Matching a wanted band gap among crystals of space group R-3c

The question is which of 8 crystals of space group R-3c has a band gap of 2.81 eV, within 0.20 eV. The band gap is calculated with HSE06@PBE in GPAW, for one candidate at a time. The structures used here come from an earlier relaxation with r2SCAN. The mean atomic mass is already known for all candidates. It is given in the table below.

| candidate | mean atomic mass (u) |
|---|---|
| Al2O3 | 20.39 |
| Lu2S3 | 89.22 |
| In2O3 | 55.53 |
| Lu2O3 | 79.59 |
| Lu2Te3 | 146.55 |
| MgSiO3 | 20.08 |
| CaCO3 | 20.02 |
| Lu2Se3 | 117.37 |

Earlier work on crystals of space group R-3c gives a rule. A higher mean atomic mass mostly means a smaller band gap. The search follows this rule.

The first candidate is Lu2S3. Its band gap comes out as 3.56 eV. Since this is too high, Lu2Se3 is chosen next. Its mean atomic mass, 117.37 u, is higher. It gives 2.91 eV. That matches the target. No further crystal needs to be checked.